Task: find the biaxial strain in the (001) plane at which MgRu6As2P2 (Amm2) has a volume per atom of 14.402 Å³ ± 0.020 Å³, using PBE in VASP 6.6.1. No setting other than -1, 0, +1 and +2 % can be run.

At 0 %, the first result is 14.539 Å³. The value so far is too high. Since stretching a crystal usually gives it more volume, the next setting is -1 %, which gives 14.390 Å³. The result is close enough to 14.402 Å³, and the search ends here. Interpolation between runs puts the exact value of 14.402 Å³ at about -0.92 %.